Goal: find among 10 crystals that contain oxygen one with an effective electron mass of 0.174 mₑ within 0.020 mₑ. Candidates are calculated one after another using PBE+D3(BJ) in CP2K 2026.2. For each candidate, the band gap is already known from earlier calculations. The values are:

```
candidate         band gap (eV)
Li2HIO (Pnma)             4.435
NaLi7O4 (P-43m)           4.663
ZnO (rock salt)           0.793
LaIO (P4/nmm)             3.676
Li2MgGeO4 (C2/m)          3.266
ZnSiO3 (Cm)               0.983
Ca4SbPO (I4mm)            1.138
AlGaIn2O6 (Cm)            1.579
CsSbH2O4 (P2_1)           2.669
Ga3InO6 (Cm)              1.328
```

Known trend for crystals that contain oxygen: band gap and effective electron mass mostly rise together. The choice of candidates follows this.

1. The first candidate is AlGaIn2O6. Its effective electron mass comes out as 0.215 mₑ.
2. That is too high. Next comes a crystal with a smaller band gap: Ga3InO6, at 1.328 eV. It gives 0.182 mₑ.

This is the crystal that was looked for. The search ends here.